Which of the 12 films that contain titanium has a density of states near the Fermi level of 0.364 states/eV per atom, to within 0.020 states/eV per atom? Calculations with r2SCAN in the unnamed plane-wave code answer this, taking one candidate at a time. Known mean nearest-neighbour distance of the candidates (earlier calculations):

```json
[
  {"candidate": "ZrHf2TiN4(010)", "crystal structure": "C2/m", "film": "7.9 Å", "mean nearest-neighbour distance (Å)": 2.11},
  {"candidate": "Hf2TiC3(110)", "crystal structure": "I4/mmm", "film": "6.8 Å", "mean nearest-neighbour distance (Å)": 2.20},
  {"candidate": "ZrTiSi2(100)", "crystal structure": "–", "film": "8 Å, Ti at the surface", "mean nearest-neighbour distance (Å)": 2.49},
  {"candidate": "Hf2Ti2PtSi6Ge(100)", "crystal structure": "–", "film": "9 Å, Pt at the surface", "mean nearest-neighbour distance (Å)": 2.54},
  {"candidate": "ZrTi3B2C2(100)", "crystal structure": "–", "film": "9 Å, Zr at the surface", "mean nearest-neighbour distance (Å)": 2.02},
  {"candidate": "TiTaSi2Ge2(100)", "crystal structure": "C2", "film": "4.2 Å", "mean nearest-neighbour distance (Å)": 2.52},
  {"candidate": "Ti2CN(010)", "crystal structure": "C2/m", "film": "4.5 Å", "mean nearest-neighbour distance (Å)": 2.08},
  {"candidate": "Ti5Nb(010)", "crystal structure": "Cm", "film": "7.1 Å", "mean nearest-neighbour distance (Å)": 2.73},
  {"candidate": "TiNiSi4(11-20)", "crystal structure": "R-3m", "film": "3.6 Å", "mean nearest-neighbour distance (Å)": 2.29},
  {"candidate": "Ti2Co3Pt15(111)", "crystal structure": "–", "film": "11 Å, Ti at the surface", "mean nearest-neighbour distance (Å)": 2.68},
  {"candidate": "Ti4Al5Ag(110)", "crystal structure": "P4/mmm", "film": "8.0 Å", "mean nearest-neighbour distance (Å)": 2.76},
  {"candidate": "Ti5Al2Si3(010)", "crystal structure": "–", "film": "9 Å, Al at the surface", "mean nearest-neighbour distance (Å)": 2.49}
]
```

Earlier results for films that contain titanium show that those with a larger mean nearest-neighbour distance mostly have a higher density of states near the Fermi level. This guides the choice of the next candidate. Run 1: ZrHf2TiN4(010), 0.499 states/eV per atom. The value is above the target, which calls for a smaller mean nearest-neighbour distance. ZrTi3B2C2(100), at 2.02 Å, gives 0.358 states/eV per atom. The tolerance is met, and this crystal is the one looked for. The search took two runs.